Picking a crystal by its volume per atom among crystals of three elements

The task: find, among 9 crystals of three elements, a crystal whose volume per atom is 10.689 Å³ within 0.700 Å³. We run PBE in VASP 6.6.1, one candidate at a time.

We already have the mean atomic mass of each candidate, shown below.

```
candidate         mean atomic mass (u)
Ag4I3Cl (Pm-3m)                 105.95
Hf3AlN (Cmcm)                   115.29
Mn2Co3Ni3 (P4mm)                 57.84
GaCu6Sn (P-3m1)                  71.21
TmFeSn2 (Immm)                  115.55
AuSbO2 (R-3m)                    87.68
KLaTe2 (R-3m)                   108.30
Er3Mn8B6 (Fmmm)                  59.18
MnCo4Ni3 (P-4m2)                 58.34
```

The choice follows a trend seen for crystals of three elements. Earlier results show that a higher mean atomic mass mostly comes with a larger volume per atom.

Starting with KLaTe2, we get 39.689 Å³.

Too high. We move to a lower mean atomic mass and take Mn2Co3Ni3, with 57.84 u, which gives 11.155 Å³.

With 11.155 Å³, Mn2Co3Ni3 is within range of 10.689 Å³. That took two runs.